The goal is a minimum direct gap of 0.500 eV, within 0.100 eV, and the candidates are 14 crystals that contain oxygen. Calculations with LDA in VASP are done for one candidate at a time.

Previous calculations provide the formation energy for all candidates, summarised here.

| candidate | formation energy (eV/atom) |
|---|---|
| TiMn2SnO6 (R3) | -2.16 |
| HfO2 (rutile) | -3.94 |
| SiPbO4 (Pmn2_1) | -1.97 |
| SrCaHf2O6 (Amm2) | -3.73 |
| Li2TiMoO6 (R-3) | -2.72 |
| HfSiO4 (I-4m2) | -3.37 |
| BaCaSn2O6 (Fm-3m) | -2.52 |
| ZrSiGe2O6 (P4/mmm) | -2.21 |
| KHf2AlO6 (Amm2) | -3.20 |
| LuTaO4 (I-4m2) | -3.64 |
| NaHf2BiO6 (Fm-3m) | -2.87 |
| ZrTiO4 (P2_1) | -3.65 |
| Zr2TiSiO8 (Pmm2) | -3.32 |
| Ba2ZrTiO6 (Pmm2) | -3.64 |

Earlier results for crystals that contain oxygen show that those with a higher formation energy mostly have a smaller minimum direct gap. This guides the choice of candidates.

We start with ZrTiO4, which gives 2.604 eV. The result is above the target. We therefore move to a crystal with a higher formation energy, namely BaCaSn2O6 (-2.52 eV/atom), which gives 1.470 eV. Since the value is too high, the next choice is TiMn2SnO6, with a higher formation energy of -2.16 eV/atom. The result is 0.463 eV. This crystal meets the requirement, and the search ends here.